In this example, the question is at which biaxial strain in the (001) plane the density of AlSb (zinc blende) reaches 4.162 g/cm³, within 0.005 g/cm³. To answer it, we run calculations with PBEsol in ABINIT. For this question, the allowed settings are -0.8, 0, +0.8 and +1.6 %. A run at any other setting is not possible.

Our first try is at 0 %, and it gives 4.228 g/cm³.

So far the value is too high. Since stretching a crystal usually lowers its density, the next setting should lie on the side this points to, so we try +1.6 %. It gives 4.163 g/cm³. Here the result matches the target of 4.162 g/cm³ within the tolerance, and the search ends.